# Steering Sb2Te2Se (single layer) towards a target minimum direct gap through the biaxial strain in its plane

At what biaxial strain in its plane does the minimum direct gap of Sb2Te2Se (single layer) reach 1.21 eV, to within 0.01 eV? Calculations with HSE06 in VASP answer the question. The structures used here come from an earlier relaxation with PBE, a different method from the one used for the values. The choice is limited, as the calculations can be carried out only at 0, +1.2, +2.4 and +4.8 %.

The first run, at 0 %, gives 1.24 eV.

The search began at an extreme setting, and the result came out too high. That leaves settings on one side only. Trying +2.4 % next gives 1.17 eV.

Drawing a straight line through the two most recent results puts the target near +1.0 %. We run at +1.2 %, the closest setting on offer, and get 1.21 eV.

The result is within the tolerance, so the search finishes after three runs.